Setting the lattice parameter a of In2PO5 (P-1) by share of In replaced by Al

Target: a lattice parameter a of 5.279 Å ± 0.030 Å for In2PO5 (P-1). Setting varied: share of In replaced by Al. Method: SevenNet-l3i5+D3(BJ) in SevenNet 0.13.0. Runs are available only at 0, 25, 50, 75 and 100 %.

Run 1 at 100 %: 4.667 Å.
The starting run, at the edge of the range, returned a value below the target. This leaves settings on a single side. The run with 50 % follows and yields 4.966 Å.
The change was in the right direction but too small. Going further, to 25 %, gives 5.112 Å.
Moving on in the same direction to 0 % gives 5.259 Å.
This is within the tolerance, and the search ends.

The table below lists all runs described above in the order in which they were made.

```
share replaced (%)  a (Å)
100                 4.667
50                  4.966
25                  5.112
0                   5.259
```